The task is to find the uniaxial strain along z at which Li2S (antifluorite) has a volume per atom of 15.39 Å³, to within 0.03 Å³. The calculations use PBEsol in the unnamed code. The data set covers the settings -3, -2.5, -2, -1.5, -1, -0.5, 0, +1, +1.5, +2 and +3 % and no others.

The first run, at −0.5 %, gives 14.99 Å³. The value so far is too low. Since stretching a crystal usually gives it more volume, the next setting to try is +1 %, which gives 15.22 Å³. The last two results, joined by a straight line, reach the target at about +2.11 %. Taking the nearest available setting, +2 %, gives 15.37 Å³. This is within the tolerance, so the search ends here.